# Finding a crystal of the desired Young's modulus among crystals that contain silver

The search covered 13 crystals that contain silver, and the aim was a Young's modulus of 114.8 GPa, within 4.0 GPa. The Young's modulus was obtained for each candidate in turn with MACE-MPA-0 in MACE 0.3.16.

Earlier calculations had already given the volume per atom for every candidate. These values are collected below.

| candidate | structure | volume per atom (Å³) |
|---|---|---|
| AgAuBi8 | C222 | 30.464 |
| LiAgPtSn | F-43m | 17.201 |
| GaCd2AgSe4 | I-42m | 28.023 |
| InAg5SbO6 | P312 | 14.670 |
| CoCuAg | P3m1 | 13.834 |
| NbAg3Te3Se | Ima2 | 33.135 |
| In3Ni4Ag3 | P2/m | 17.424 |
| In5Ag | P4/mmm | 25.266 |
| CoCuAg | P2_1/m | 13.950 |
| Cu3AgPt | R3m | 14.114 |
| Sr2NbAgO6 | Fm-3m | 14.140 |
| In3AgSe2N2 | P-4m2 | 21.627 |
| NbAg3S4 | P-43m | 29.010 |

Among crystals that contain silver, a larger volume per atom had mostly gone with a lower Young's modulus in earlier results. The choice of candidates followed this trend.

The first candidate was Sr2NbAgO6, whose Young's modulus came out at 63.7 GPa.

As the value was below the target, CoCuAg (P3m1) was calculated next, having a smaller volume per atom, 13.834 Å³. It gave 116.6 GPa.

This crystal matched the target, and the search was complete after two runs.